Calculations with AM05 in SIESTA are carried out on 14 films that contain silicon, one at a time, to find one with an ionisation energy of 5.016 eV, within 0.080 eV. All calculations were performed on structures that had been relaxed beforehand with PBEsol. The table below lists the previously calculated band gap for each of the candidates.

```
candidate       crystal structure             film  band gap (eV)
MgSiN2(100)                Pna2_1            7.9 Å           2.28
Si2Sn(101)               I4_1/amd  4.0 Å, H-capped           1.25
SiC(110)              zinc blende  6.2 Å, H-capped           2.38
SiSn(010)                      Cm  4.2 Å, H-capped           1.89
Si3N4(0001)                P6_3/m            5.8 Å           2.28
Si3Ge2(001)                  C2/m  5.3 Å, H-capped           2.26
SiGeSn2(11-20)                R3m  4.2 Å, H-capped           1.81
SiGe(110)             zinc blende  5.9 Å, H-capped           1.59
Si3Ge2C(11-20)               P3m1            3.6 Å           0.53
CdSiCS(11-20)                P3m1            8.3 Å           0.60
Lu2Si2O7(110)                C2/m           15.9 Å           4.25
SiGeAs2O(010)                  Cc            6.3 Å           0.93
SiO2(100)                  rutile           10.5 Å           4.47
ZnSiN2(100)                Pna2_1           13.1 Å           2.21
```

Previous calculations on films that contain silicon show a tendency for the ionisation energy to be higher when the band gap is larger. This tendency informs the choice of the next candidate.

Starting with MgSiN2(100), the result obtained is 4.580 eV.

This is too low, so a crystal with a larger band gap is chosen next: Lu2Si2O7(110), with a band gap of 4.25 eV. It gives 6.479 eV.

Fitting a straight line to the last two points gives a band gap of roughly 2.73 eV for the target. Among the candidates left, SiC(110), with 2.38 eV, is closest. Its result is 5.050 eV.

This is the crystal that was sought, and the search concludes here.